Task: among 11 crystals that contain aluminium, find one with a band gap of 3.76 eV to within 0.10 eV. Candidates are calculated one after another with revPBE in ABINIT.

From earlier calculations we already know the mean nearest-neighbour distance for every candidate. Here they are:

| candidate | structure | mean nearest-neighbour distance (Å) |
|---|---|---|
| Al2PN | R3m | 2.0434 |
| AlGaAu | half-Heusler | 2.6593 |
| ScAlN2 | P4/mmm | 2.1691 |
| BeAl | CsCl type | 2.5294 |
| AlBN2 | P-4m2 | 1.7047 |
| BeAl | WC type | 2.5699 |
| AlIr | CsCl type | 2.6201 |
| ScAl3N4 | P-43m | 1.9567 |
| AlB3N4 | P-43m | 1.6472 |
| GaAl3N4 | P-43m | 1.9248 |
| AlAs | zinc blende | 2.4917 |

In earlier results for crystals that contain aluminium, those with a larger mean nearest-neighbour distance mostly showed a smaller band gap. So we lean on the mean nearest-neighbour distance when choosing.

Starting with Al2PN: 0.00 eV. Too low, so we chose AlB3N4, with a smaller mean nearest-neighbour distance of 1.6472 Å. It gives 3.70 eV. That settles it: this is the crystal we were looking for.